Searching over the biaxial strain in the (010) plane for a wanted density in HfAlGaMoO8 (Cm)

The target for HfAlGaMoO8 (Cm) is a density of 5.388 g/cm³, within 0.020 g/cm³. The setting to find is the biaxial strain in the (010) plane, and vdW-DF-C09 calculations in SIESTA 5.4.2 are used for it. Only a fixed set of settings can be run here: -2.4, -1.2, 0, +1.2 and +2.4 %.

The search begins at 0 %, with a result of 5.558 g/cm³. The value so far is too high. Since stretching a crystal usually lowers its density, the next setting to try is +1.2 %. It gives 5.466 g/cm³. The last two runs, joined by a straight line, point to about +2.2 %. So the next run is at +2.4 %, the nearest setting available, and it gives 5.377 g/cm³. Close enough to the target of 5.388 g/cm³. The search ends after three runs.